PBE calculations in VASP 6.6.1 are used to find at which pressure the lattice parameter a of WMoO6 (P2_1/m) equals 6.63 Å, within 0.01 Å. Calculations can be carried out only at the following settings: 0, 4, 8 and 12 GPa.

A first run at 0 GPa yields 6.71 Å.
So far the result is too high, and pressure usually shortens the lattice parameters. This points to 4 GPa as the next setting, which yields 6.63 Å.
The search is complete, since this value is within the tolerance.